# Tuning the volume per atom of Ni3Pt2 (C2/m) by share of Ni replaced by Pd

Task: find the share of Ni replaced by Pd at which Ni3Pt2 (C2/m) has a volume per atom of 13.94 Å³ ± 0.10 Å³, using PBEsol in VASP. Only 0, 33.3, 66.7 and 100 % are available as settings for the runs.

We start at 0 % and obtain 12.39 Å³. With the starting setting at one end of the range giving too low a value, all remaining candidates lie on one side. Running 66.7 % gives 14.00 Å³. The result is close enough to 13.94 Å³, and the search ends here. By interpolation, the setting for exactly 13.94 Å³ is about 64.2 %.